The aim was to find the biaxial strain in the (0001) plane at which the minimum direct gap of AlGaSbP (R3m) reached 0.182 eV, within 0.008 eV. This was determined by calculations with PBEsol in Quantum ESPRESSO 7.5. Structural relaxation had been carried out separately, with PBE, prior to these calculations. No settings other than -1, 0, +1 and +2 % could be used for the runs.

The first run, at 0 %, gave 0.246 eV. Being too high, the result called for a second run, since one run alone did not indicate the direction. At +1 %, the value was 0.207 eV.

Drawing a straight line through the two most recent results gave an estimate of about +1.6 %. At +2 %, the nearest setting available, the value was 0.169 eV. No available setting met the tolerance. The target, 0.182 eV, fell between the results at +1 % and +2 %, and of these +2 % came nearest, giving 0.169 eV. Linear interpolation between them suggested a setting of about +1.7 %.